# The mean nearest-neighbour distance of crystals of three elements and the search for a target value

The aim is to find which of 12 crystals of three elements has a mean nearest-neighbour distance of 2.1843 Å, within 0.0300 Å. The mean nearest-neighbour distance is calculated for one candidate at a time with PBE+D3 in SIESTA. Below, the table lists the mean atomic mass of each candidate, which is already known.

```
candidate  structure  mean atomic mass (u)
In5AsP4          I-4                    77
RbNaO2          Pmmn                    35
Rb5PI2        P4/mmm                    89
Cd2TeSe         C222                   108
In2TeSe          R3m                   109
Al2PN            R3m                    25
ZnHg4S5        I-4m2                   103
Ag3SbO3          R3c                    70
Cd5Pb3Te8         Cm                   138
ZnSnAs2        I-42d                    83
Cd4TeSe3       P-43m                   102
Ga3In2N5          C2                    51
```

Among crystals of three elements, a higher mean atomic mass has mostly come with a larger mean nearest-neighbour distance in earlier results. The search used this to decide which candidate to try.

The first candidate is Cd2TeSe, and its mean nearest-neighbour distance comes out as 2.7002 Å.

This is too high, so a crystal with a lower mean atomic mass is next: Ag3SbO3, whose mean atomic mass is 70 u. It gives 2.1134 Å.

A linear estimate from the last two results points to a mean atomic mass of about 75 u. The closest remaining candidate is In5AsP4, with 77 u, which gives 2.5830 Å.

The search ends here without a match. After three runs, the results and the search rule place the mean atomic mass of the wanted crystal between 70 u and 77 u, but no remaining candidate falls in that interval. Ag3SbO3 came closest at 2.1134 Å.